Which of 13 crystals that contain tungsten has a density of 6.8 g/cm³, within 0.4 g/cm³? We calculate the density of one candidate at a time with PBEsol in Quantum ESPRESSO. The mean atomic mass of every candidate is already known, as the table below lists.

| candidate | mean atomic mass (u) |
|---|---|
| V2W2Si5Ge3 (Pm) | 68.99 |
| Ba2MgWSe6 (Fm-3m) | 95.66 |
| HfTi2WO8 (P2) | 48.84 |
| BaSrWMoO6 (P4mm) | 60.07 |
| HfWO5 (C2) | 63.19 |
| Ru3W2 (I4/mmm) | 134.18 |
| TiWO5 (Pm) | 44.53 |
| CrWMoO9 (P2/m) | 39.65 |
| TiTaW2 (Pmmm) | 149.12 |
| MgWO4 (P2/c) | 45.36 |
| AlCuW2O8 (C2/c) | 48.85 |
| CoW2Si3Ge3 (I4mm) | 80.97 |
| WSO (Cmmm) | 77.30 |

In earlier results for crystals that contain tungsten, candidates whose mean atomic mass is higher mostly have a density that is higher. This guides which one the search tries.

For CoW2Si3Ge3, the first candidate, the calculation returns 9.9 g/cm³. That is too high, so we pick a crystal with a lower mean atomic mass: HfTi2WO8, with 48.84 u. It gives 6.6 g/cm³. This crystal fits the target, and the search finishes after two runs.